Searching among crystals of two elements for a crystal with a chosen band gap

The search covers 10 crystals of two elements and looks for a band gap of 1.875 eV, allowing 0.070 eV. Candidates are calculated singly with AM05, using ABINIT. The geometries entering the workflow had already been relaxed using PBEsol, not the method of the property calculations.

Already known for every candidate, the mean atomic mass is given in the following table.

```
candidate	structure	mean atomic mass (u)
Al2O3	Cmcm	20.4
ZnTe	P6_422	96.5
InPd3	I4/mmm	108.5
AlS	Pnnm	29.5
CsO	Immm	74.5
AlRh	WC type	64.9
VPd3	I4/mmm	92.6
YAl2	cubic Laves	47.6
PtRh3	Cu3Au type	126.0
MgSe	rock salt	51.6
```

In earlier results for crystals of two elements, crystals whose mean atomic mass is higher mostly have a band gap that is smaller, which serves as a guide for the selection.

The first calculation, for PtRh3, yields 0.000 eV. The result falls short of the target, so the search moves to CsO, whose mean atomic mass of 74.5 u is lower. It gives 1.870 eV. The result matches the target of 1.875 eV within the tolerance, so the search stops with this crystal.